Tuning the minimum direct gap of ScAlBi2O6 (P4/mmm) through the pressure

To find the pressure at which ScAlBi2O6 (P4/mmm) attains a minimum direct gap of 1.064 eV, within 0.007 eV, we performed a series of PBE calculations with VASP. Since runs are possible only at 0, 4, 8 and 16 GPa, the answer is restricted to these values.

The search started from 0 GPa, which gives a value of 1.010 eV. With the first run at the edge of the range giving too low a value, the search could continue in one direction only, and the run at 8 GPa then gave 1.086 eV.

The straight line defined by the last two results crosses the target at approximately 5.7 GPa, so the next run was made at 4 GPa, the nearest available setting. It yields 1.051 eV. No available setting reached the target of 1.064 eV within the tolerance. Although it lies between the results for the adjacent settings 4 GPa and 8 GPa, both miss it, with 4 GPa coming closest at 1.051 eV. A straight line between the two results would reach the target at about 5.5 GPa.